**Mean nearest-neighbour distance of WMoSi4 (P2) as a function of biaxial strain in the (010) plane**

This section determines, by SevenNet-0 calculations in SevenNet, the biaxial strain in the (010) plane that brings the mean nearest-neighbour distance of WMoSi4 (P2) to 2.520 Å within 0.003 Å. The set of permitted settings is restricted to -1.6, -0.8, 0, +0.8 and +1.6 %.

The first run, at 0 %, gives 2.550 Å. It is known that stretching a crystal usually moves its atoms apart. With the present value too high, the next run uses -0.8 % and gives 2.535 Å. From the last two runs a linear estimate gives about -1.60 %, so the next run is at -1.6 %, the nearest setting to it. It returns 2.521 Å. The result lies within the tolerance, so the search ends here.